At what thickness of a film with (010) faces does ZnGeN2 (Pna2_1) reach a band gap of 2.05 eV, within 0.01 eV? I worked it out with LAK calculations in VASP. I took the crystal structures from an earlier relaxation with PBEsol and did not relax them again. The only settings I can do runs at are 6.4, 9.6, 12.8 and 16 Å.

First I tried 12.8 Å. That gives 2.19 eV. This is above the target, but one run isn't enough to know where to go, so the second run was at 16 Å, giving 2.23 eV. Wrong direction. Going to 9.6 Å, on the other side, gives 2.14 eV. The change was in the right direction, just too small, so the next run was at 6.4 Å, which gives 2.05 eV. That meets the target within the tolerance, after four runs.